**Finding the biaxial strain in the (110) plane that gives InAlSb2 (P-4m2) a chosen mean nearest-neighbour distance**

The aim is to find the biaxial strain in the (110) plane at which InAlSb2 (P-4m2) has a mean nearest-neighbour distance of 2.7129 Å, to within 0.0020 Å. Each trial setting is calculated with PBEsol using GPAW 26.7.0. Runs are available at -1, 0, +1 and +2 % and at no other settings.

We begin at -1 % and obtain 2.6991 Å. The value obtained so far is too low. Since stretching a crystal usually moves its atoms apart, the next run uses +1 %, which gives 2.7163 Å. The target is bracketed by the runs at -1 % and +1 %. A run at 0 %, in between, gives 2.7077 Å. The search ends without a match. The target of 2.7129 Å falls between the results of 0 % and +1 %, which are adjacent among the available settings, yet neither comes within the tolerance. Of the two, +1 % is closer, at 2.7163 Å, and linear interpolation puts the target near +0.6 %.